## Search for the biaxial strain in the (001) plane that yields a specified in-plane stress in Zn3As2 (Ia-3)

The aim is to identify the biaxial strain in the (001) plane for which the in-plane stress of Zn3As2 (Ia-3) equals -1.646 GPa to within 0.100 GPa. This is addressed by calculations with UPET at the PET-OMat-S level. Only the settings -2, -1, +1 and +2 % could be sampled in the runs.

At +1 %, a value of 0.732 GPa is obtained.

The last value was found to be too high. This points to the side of -2 %, because more stretching needs more tensile stress, and a value of -1.580 GPa was obtained with that setting.

This is within the tolerance of the target, -1.646 GPa, and the search was ended after two runs.